Goal: among 11 crystals that contain arsenic, one with a Young's modulus of 83.5 GPa, within 3.0 GPa. The Young's modulus is calculated per candidate with PBE in VASP.

For each candidate the mean nearest-neighbour distance is already known from previous calculations, as shown below.

```
candidate,structure,mean nearest-neighbour distance (Å)
CoAuAs2,P-3m1,2.489
Ga3AsPN,P3m1,2.207
LaAs,P6_3/mmc,3.010
Ga3As2P,I-4m2,2.443
Ga3SbAs2,P3m1,2.518
NaAsSeS,R3m,2.714
CaNbAsO6,P312,1.947
LaAsO4,I4_1/amd,1.849
Al3InAs3P,Pmm2,2.454
Al3AsP2,Pmn2_1,2.397
SrNbAsO6,P312,1.966
```

Earlier results for crystals that contain arsenic suggest a rule. Those with a larger mean nearest-neighbour distance mostly show a lower Young's modulus, and this steers the choice.

Starting with Ga3AsPN, we get 108.2 GPa. We need a lower value and therefore a larger mean nearest-neighbour distance. The next candidate, Al3InAs3P (2.454 Å), yields 94.3 GPa. A straight line through the last two results puts the target at a mean nearest-neighbour distance of about 2.646 Å. Of those left, NaAsSeS comes nearest (2.714 Å), and it gives 65.7 GPa. Drawing a straight line through the last two results gives a mean nearest-neighbour distance of about 2.552 Å for the target. Next, then, is Ga3SbAs2 (2.518 Å), with 81.6 GPa. This crystal is the one that was looked for, and the search ends.